The question is at which shear strain between [001] and [100] the mean nearest-neighbour distance of CoPtSiGe (Pmc2_1) reaches 2.334 Å, within 0.001 Å. Calculations with HSE06 in the unnamed code answer it. Only the settings 0, +1.8, +3.6 and +5.4 % are available for runs.

Run 1: +1.8 %. Result: 2.331 Å. The value is too low. A single run cannot show the direction. So a second run is made at 0 %, giving 2.335 Å.

This value is within the tolerance around the target of 2.334 Å. The search is complete after two runs. The exact target of 2.334 Å corresponds to about +0.45 %. This follows from interpolation between runs.